### Choosing biaxial strain in the (10-10) plane to set the volume per atom of MgZnO2 (R3m)

I search for the biaxial strain in the (10-10) plane that brings the volume per atom of MgZnO2 (R3m) to 11.814 Å³ ± 0.020 Å³, calculating with PET-MAD-S 1.6 in UPET. I can run calculations only at the following settings: -2, -1, 0, +1 and +2 %.

The first run, at +1 %, gives 11.928 Å³.

So far the result is too high. Because stretching a crystal usually gives it more volume, the next run used -1 %. It gives 11.692 Å³.

Fitting a straight line to the last two runs, I expect the target near 0.0 %. The run at 0 %, the nearest option, gives 11.812 Å³.

It matches the target of 11.814 Å³ within the tolerance. Search complete.